Among 11 films with (11-20) faces, one with an ionisation energy of 5.2 eV to within 0.1 eV was sought. Candidates were calculated one at a time with PBE in GPAW 26.7.0. For every crystal, the structure entering these calculations had first been relaxed with r2SCAN.

From earlier calculations, the band gap is already known for every candidate. These values are collected below.

| candidate | crystal structure | film | band gap (eV) |
|---|---|---|---|
| Mg2PCl(11-20) | P-6m2 | 13.4 Å | 1.51 |
| Na2PdC2(11-20) | P-3m1 | 8.9 Å | 0.70 |
| HgCdTe2(11-20) | P3m1 | 11.5 Å | 0.98 |
| CdHgTeS(11-20) | P3m1 | 8.7 Å | 1.18 |
| HfSiC2(11-20) | R3m | 9.8 Å | 0.80 |
| MgCdSeS(11-20) | P3m1 | 6.3 Å | 2.43 |
| Si3Ge(11-20) | R3m | 3.9 Å, H-capped | 2.13 |
| Zn2TeSe(11-20) | R3m | 8.3 Å | 1.75 |
| SiGe3(11-20) | R3m | 6.0 Å, H-capped | 1.56 |
| PbSbAsO6(11-20) | P312 | 7.8 Å | 2.56 |
| Cd2PI(11-20) | P3m1 | 4.3 Å | 2.29 |

For films with (11-20) faces, earlier results indicate that the ionisation energy is mostly higher where the band gap is larger. This relation was used to choose candidates. The search opens with CdHgTeS(11-20), whose ionisation energy comes out at 5.5 eV. The value lies above the target. The search therefore moves to HgCdTe2(11-20), whose band gap of 0.98 eV is smaller, and obtains 5.2 eV. Hence this crystal is the one being looked for, and no further candidates need to be examined.